The aim is to find the biaxial strain in the (010) plane at which the band gap of Ba3B2As4 (P2_12_12_1) reaches 1.258 eV within 0.020 eV. Each run uses PBE in CP2K. The structures were not relaxed with the method used here but with PBEsol. Only the settings -2, -1, 0, +1 and +2 % are available for calculation.

The first run, at 0 %, gives 1.342 eV.

Too high a value results. A second run at +2 % is made to find the direction and gives 1.480 eV.

A linear estimate from the last two runs places the target near -1.2 %. The run at -1 %, the nearest available setting, gives 1.256 eV.

The target is met within the tolerance. The search ends with this run.